## A search among crystals that contain arsenic for a given band gap

The aim is to identify, among 13 crystals that contain arsenic, one with a band gap of 1.27 eV within 0.06 eV. The candidates are calculated one after the other with LDA in VASP 6.6.1. The geometries had been obtained in advance by relaxation with PBE. The following table gives the mean atomic mass of the candidates, which is available before any calculation is made.

| candidate | structure | mean atomic mass (u) |
|---|---|---|
| AlGaSbAs | P3m1 | 73 |
| NaMnAsO4 | Pnma | 31 |
| Al4As3P | I-42m | 45 |
| BaPd2As2 | I4/mmm | 100 |
| PbAs2S4 | Pnma | 69 |
| AlGaIn2As4 | Pm | 78 |
| Ga8AsP7 | F-43m | 53 |
| SbAsO5 | C2/c | 40 |
| InAs | rock salt | 95 |
| Al4As3P | Pmm2 | 45 |
| Al4SbAs3 | Pmm2 | 57 |
| AlAs | zinc blende | 51 |
| GaAs | zinc blende | 72 |

Earlier results for crystals that contain arsenic show that those with a higher mean atomic mass mostly have a smaller band gap. This is used to guide the choice of candidates.

The search begins with Al4SbAs3, and its band gap is found to be 0.74 eV. The value is too low. The next candidate is therefore Al4As3P (I-42m), whose mean atomic mass is lower, at 45 u, and for which 1.29 eV is obtained. The result lies within the tolerance of the target, so this is the crystal that was looked for, and the search is concluded after two runs.